The target was an effective electron mass of 0.395 mₑ, within 0.040 mₑ, and the candidates were 10 crystals of four elements. I calculated them one at a time with PBE in CP2K.

Values of band gap for all candidates were available from earlier calculations, as follows:

```
candidate	band gap (eV)
LaYBr3Cl3 (P-6)	3.5
Ba3ZrTi2O9 (P-3m1)	2.0
RbKSeBr6 (P4_2/mmc)	1.6
LaLuGa2O6 (P4/mmm)	3.0
Ba2ZrTiO6 (Amm2)	2.8
YScAlN3 (C2/m)	0.4
BaMgCl2F2 (R-3m)	2.6
Mg2Zn2CdO5 (Cm)	1.1
Cs4PdPtF12 (R-3m)	1.7
ZrHf2Pb3O9 (Amm2)	2.6
```

Earlier results for crystals of four elements showed that those with a larger band gap mostly had a larger effective electron mass, so I used that to guide the choice.

My first pick was BaMgCl2F2, with a result of 0.892 mₑ. The result was above the target, so the next candidate needed a smaller band gap. I chose Ba3ZrTi2O9 (2.0 eV), which gave 0.613 mₑ. A straight line through the last two results put the target at a band gap of about 1.5 eV. Of the crystals left, RbKSeBr6 came nearest (1.6 eV), and it gave 0.407 mₑ. Since that was close enough to 0.395 mₑ, this crystal was the one sought.